Using MACE 0.3.16 and MACE-MPA-0, a series of runs was performed on AuPdSn8 (C222) to locate the strain along [010] under uniaxial stress at which its volume per atom equals 25.448 Å³ within 0.010 Å³. Runs can be carried out at -1.6, -0.8, 0, +0.8 and +1.6 % and at no other settings.

Starting at 0 %, the calculation returns 25.394 Å³.

So far the value is too low. It is known that stretching a crystal usually gives it more volume. The search therefore continues with +0.8 %, and the result is 25.447 Å³. This agrees with the target of 25.448 Å³ within the tolerance, and the search ends after two runs.